The aim is a density of 4.740 g/cm³ for Zn2SeS (P3m1), within 0.006 g/cm³. The strain along [11-20] under uniaxial stress required is searched for with AM05 in VASP. Calculations are available for 0, +1.5, +3 and +4.5 % only.

The first calculation, at 0 %, results in 4.788 g/cm³. The result is too high, and stretching a crystal usually lowers its density. The next setting is therefore +1.5 %, for which 4.758 g/cm³ is obtained.

A straight line through the last two runs reaches the target at about +2.4 %. The nearest available setting, +3 %, gives 4.730 g/cm³. The search ends without a match. Between the adjacent settings +1.5 % and +3 % the target of 4.740 g/cm³ is crossed, but both results are outside the tolerance. The nearest is +3 % with 4.730 g/cm³, and interpolation suggests about +2.5 %.